Dependence of the surface energy of MoSi2 (I4/mmm) on the thickness of a film with (001) faces and search for a target value

The aim is to identify the thickness of a film with (001) faces for which the surface energy of MoSi2 (I4/mmm) equals 1.188 J/m² to within 0.004 J/m². This is addressed by calculations with SevenNet 0.13.0 at the SevenNet-0 level. The set of settings for which runs are possible is limited to 3.9, 7.8, 11.7 and 15.6 Å.

The search is started at 7.8 Å, which yields 1.227 J/m².

The result exceeds the target. The direction of change cannot be inferred from one run alone, so a second run is made at 11.7 Å. It gives 1.191 J/m². The target value, 1.188 J/m², is thus reached within the tolerance, and the search was stopped.